# ZrTi2MoN4 (R3m): setting the mean nearest-neighbour distance by means of pressure

The aim is to find the pressure at which the mean nearest-neighbour distance of ZrTi2MoN4 (R3m) reaches 2.1547 Å, within 0.0006 Å. This is determined by calculations with CHGNet 0.3.0 in the chgnet package. Calculations are available only at the following settings: 0, 1.5, 3 and 4.5 GPa.

A first calculation is carried out at 0 GPa. It gives 2.1587 Å.

The present value is too high. As pressure usually brings the atoms closer together, the appropriate next setting is 1.5 GPa. The calculation at this setting gives 2.1550 Å.

This result is within the tolerance, and the search ends after two runs.